Using PBEsol in the unnamed plane-wave code, we calculate the formation energy of 10 crystals of space group Pm one by one until one reaches -0.63 eV/atom within 0.08 eV/atom. The table below lists the mean nearest-neighbour distance of every candidate from earlier calculations.

```
candidate,mean nearest-neighbour distance (Å)
Mg2ZnCdO4,1.990
Mn5Ni4Pt3,2.538
Nb2VWO8,1.969
Ni3PtSi3Ge,2.319
ZrHfW2Si4,2.551
Co10NiPt5,2.473
Al4As3P,2.414
Al4GaIn3,2.858
Pt4Si3Ge,2.428
Si3GeSn2Sb8,2.656
```

Earlier results for crystals of space group Pm show that those with a larger mean nearest-neighbour distance mostly have a higher formation energy. This guides the choice of candidates.

The first candidate is Nb2VWO8, and its formation energy comes out as -2.40 eV/atom. Too low. The next candidate, ZrHfW2Si4, has a larger mean nearest-neighbour distance (2.551 Å) and yields -0.46 eV/atom. From a linear estimate, the target lies at a mean nearest-neighbour distance of about 2.500 Å. Among the candidates left, Co10NiPt5 is closest with 2.473 Å, giving -0.05 eV/atom. With Co10NiPt5, the value moves away from the target despite the rule of thumb. The mean nearest-neighbour distance is thus not the only factor, and we go on. Since the value lies above the target, we choose a smaller mean nearest-neighbour distance and calculate Ni3PtSi3Ge (2.319 Å), which gives -0.56 eV/atom. That matches the target of -0.63 eV/atom, and the search stops after four runs.